### LaLuO3 (P3m1): finding the right biaxial strain in the (0001) plane for a target volume per atom

Task: tune the biaxial strain in the (0001) plane until LaLuO3 (P3m1) has a volume per atom of 14.512 Å³, within 0.020 Å³. All runs are PBEsol in VASP. The available settings are limited to -2, -1, 0, +1 and +2 %, and the answer must be sought among these.

At 0 % the first run comes out at 14.286 Å³. With the value too low and knowing that stretching a crystal usually gives it more volume, we step over to +2 %. That run gives 14.516 Å³. This falls within the tolerance of the target, and the search ends after two runs.